Calculations with PET-OMat-S in UPET are used to determine the biaxial strain in the (0001) plane at which GaInN2 (P3m1) attains a volume per atom of 14.108 Å³, to within 0.030 Å³. The calculations, however, can be carried out only at the settings -1, 0, +1 and +2 %, and the answer must therefore be sought among these values.

The search opens with a run at 0 %, which gives 13.905 Å³.

It is known that stretching a crystal usually gives it more volume. With the current value too low, this fixes the side on which the search must continue, and the run with +1 % returned 14.112 Å³.

That meets the target. The setting sought is +1 %, with a result of 14.112 Å³, found in two runs.